The search looked for an effective hole mass of 0.357 mₑ, within 0.010 mₑ, among 17 crystals of space group P1 that contain phosphorus. Each candidate was calculated in turn in VASP at the r2SCAN level.

The following table lists the band gap of every candidate, as obtained in earlier calculations.

| candidate | band gap (eV) |
|---|---|
| Al5Ga2InAs2P6 | 1.8 |
| Be2SiGeAsP3 | 1.0 |
| Al5Ga3P4N4 | 0.7 |
| AlIn3As2P2 | 1.1 |
| Zn2Ge2SbAsP2 | 0.8 |
| ZnCdSn2As2P2 | 0.5 |
| Zn2Sn2SbAsP2 | 0.5 |
| Cd4Si3GeAs4P4 | 1.3 |
| Ga5InAs5P | 0.8 |
| Al3InAs2P2 | 1.8 |
| Al2GaInSbP3 | 1.1 |
| Ga4In2Sb3AsP2 | 0.5 |
| Ga3In3As5P | 0.5 |
| Al6GaBP8 | 1.7 |
| Al5InSbAs3P2 | 1.7 |
| Mg2AsP7 | 0.7 |
| Al2Ga4AsP5 | 1.8 |

The choice of candidates followed earlier results for crystals of space group P1 that contain phosphorus, in which a larger band gap mostly came with a larger effective hole mass. For the first candidate, ZnCdSn2As2P2, the result was 0.111 mₑ. A candidate with a larger band gap was needed because the result was too low. Al6GaBP8, with 1.7 eV, gave 0.350 mₑ. As this crystal met the target of 0.357 mₑ, it was taken as the result of the search.